Which of 9 crystals of space group Ima2 has a band gap of 1.488 eV, within 0.050 eV? The band gap is calculated for one candidate at a time with HSE06@PBE in GPAW. Geometries were taken from a prior relaxation with PBE. Known values of mean atomic mass for the candidates:

```json
[
  {"candidate": "Ca2In2O5", "mean atomic mass (u)": 43},
  {"candidate": "Cd2SeS", "mean atomic mass (u)": 84},
  {"candidate": "CdZnS2", "mean atomic mass (u)": 60},
  {"candidate": "ZnCdTeSe", "mean atomic mass (u)": 96},
  {"candidate": "AlInP2", "mean atomic mass (u)": 51},
  {"candidate": "KNaGeAs2", "mean atomic mass (u)": 57},
  {"candidate": "GaIn3AsP3", "mean atomic mass (u)": 73},
  {"candidate": "Ba2In2O5", "mean atomic mass (u)": 65},
  {"candidate": "GaTlTeSe", "mean atomic mass (u)": 120}
]
```

Among crystals of space group Ima2, a higher mean atomic mass mostly goes with a smaller band gap, according to earlier results. The search uses this.

First calculated: Ba2In2O5, at 2.087 eV. This is too high, so the next candidate has a higher mean atomic mass: Cd2SeS, with 84 u. It gives 1.468 eV. The target value 1.488 eV is met by this crystal, and the search stops.